Goal: the strain along [11-20] under uniaxial stress at which the volume per atom of W3Mo2N5 (P-6m2) reaches 9.993 Å³, within 0.006 Å³. Calculations use PBEsol in VASP 6.6.1. The choice is limited to -0.8, 0, +0.8 and +1.6 %. Runs at other settings are not possible.

Starting point: 0 %. Result: 10.036 Å³.

Stretching a crystal usually gives it more volume. The value so far is too high. So −0.8 % is tried next. It gives 9.994 Å³. This is close enough. The search is complete after two runs.